To find a crystal with a band gap of 0.575 eV (tolerance 0.090 eV) among 8 crystals of space group Pmm2 that contain oxygen, we calculated candidates individually with PBEsol in Quantum ESPRESSO. Values of the formation energy from earlier calculations are available for all candidates and are collected in the table below.

| candidate | formation energy (eV/atom) |
|---|---|
| TiSnSeO2 | -1.663 |
| TiGeSeO2 | -1.550 |
| TiPbSeO2 | -1.716 |
| Zr2GaAuO6 | -2.189 |
| Ca2TiRuO6 | -2.517 |
| Ca2LaNbO6 | -2.931 |
| SrCaZrTiO6 | -3.274 |
| K2InTlSe2O2 | -0.889 |

For crystals of space group Pmm2 that contain oxygen, earlier results indicate that the band gap is mostly smaller where the formation energy is higher. This served as a guide in the search.

With K2InTlSe2O2 as the first candidate, the band gap is 0.000 eV.

Being too low, the value calls for a lower formation energy. For TiGeSeO2, with -1.550 eV/atom, the result is 0.293 eV.

Following the linear estimate of about -2.186 eV/atom for the formation energy, the next candidate was Zr2GaAuO6 (-2.189 eV/atom), which yields 0.610 eV.

The search among crystals stopped here, with the sought crystal identified after three runs.